A target formation energy among crystals of space group I4/mmm that contain oxygen

This search asks which of 13 crystals of space group I4/mmm that contain oxygen has a formation energy of -1.162 eV/atom, within 0.060 eV/atom. We calculate the formation energy with PBEsol in the unnamed code, one candidate at a time. Earlier calculations give the volume per atom of each candidate, listed below.

```
candidate      volume per atom (Å³)
Ba8P4H2O                       28.5
YBiSbBrO4                      16.4
Hf2Pb3O7                       14.7
Ba2SrTi4PbO12                  12.2
Ba3Bi2O6                       19.0
Gd2BiO2                        20.2
Na2La2Sn3O10                   14.0
Lu2NiO4                        11.2
BaO2                           16.0
Na2La2Si3O10                   10.7
Zr2Pb3O7                       14.9
Ti2Pb3O7                       13.1
Ba2NiCu2Se2O2                  17.6
```

The search draws on a trend from earlier results: crystals of space group I4/mmm that contain oxygen with a larger volume per atom mostly have a higher formation energy. For Hf2Pb3O7, the first candidate, the calculation yields -2.256 eV/atom. Since the value is too low, we move to a larger volume per atom and calculate Gd2BiO2 (20.2 Å³), which yields -2.727 eV/atom. Contrary to the rule of thumb, Gd2BiO2 moves the result away from the target, so the volume per atom does not tell the whole story. Since the value is too low, we move to a larger volume per atom and calculate Ba8P4H2O (28.5 Å³), which yields -1.130 eV/atom. With this result inside the tolerance, the search is complete.